Using PBE in VASP, we search for the share of Se replaced by S that gives PdSe2 (Pa-3) a mean nearest-neighbour distance of 2.5009 Å, within a tolerance of 0.0100 Å. In this set of calculations, runs are possible at 0, 37.5, 50, 87.5 and 100 % and nowhere in between.

The first run, at 100 %, gives 2.2058 Å. We started at the edge of the range and landed too low. From here the search can only go one way, so we try 50 %. This gives 2.3461 Å. The direction was right, but we are not there yet. At 0 %, further on, we get 2.5006 Å. This is within the tolerance, and no further runs are needed.

The following table gathers the runs discussed above and keeps the order in which they were run.

| share replaced (%) | mean nearest-neighbour distance (Å) |
|---|---|
| 100 | 2.2058 |
| 50 | 2.3461 |
| 0 | 2.5006 |